At which biaxial strain in the (0001) plane does the effective hole mass of MoTeSe (P-3m1) reach 0.9 mₑ, within 0.1 mₑ? We answer this with rev-vdW-DF2 calculations in VASP. The available settings are -2.4, -1.2, 0, +1.2 and +2.4 %. Runs at any other setting are not possible.

We begin with 0 % and obtain 1.3 mₑ. The value is too high. We do not yet know the direction, so a second run is made at +1.2 %. The result is 1.1 mₑ.

By a straight line through the last two runs, the target lies near +2.4 %. The nearest setting is +2.4 %. It yields 0.9 mₑ. The result lies within the tolerance of the target value. We stop.